Among 12 crystals that contain magnesium, a crystal is sought whose effective electron mass equals 0.460 mₑ, within 0.010 mₑ. Each candidate is calculated in turn with r2SCAN in the unnamed code.

The following table lists the minimum direct gap of each candidate, known from earlier calculations.

| candidate | minimum direct gap (eV) |
|---|---|
| MgGaInO4 (Imma) | 2.927 |
| MgTe (NiAs type) | 2.730 |
| Mg5TeSe3S (Imm2) | 2.616 |
| Mg3Zn2CdSe3S3 (P31m) | 2.374 |
| Ba2MgS3 (P-3m1) | 2.848 |
| SrMgC4 (Cmmm) | 3.051 |
| Mg2ZnCdSe4 (I-42m) | 2.240 |
| Mg2ZnCdTe4 (Pm) | 2.026 |
| LaMg2TaO6 (C2/m) | 3.772 |
| Mg2ZnCdO4 (P3m1) | 1.470 |
| MgHgTe2 (P3m1) | 0.617 |
| Mg2TaN3 (C2/m) | 1.915 |

Earlier results for crystals that contain magnesium show that those with a larger minimum direct gap mostly have a larger effective electron mass, and this guides the choice.

As a starting point, SrMgC4 is calculated, giving an effective electron mass of 0.503 mₑ. The value is above the target. Moving to a smaller minimum direct gap, the search turns to Ba2MgS3 (2.848 eV), which gives 0.460 mₑ. Since its value falls within the tolerance, this crystal is the one sought.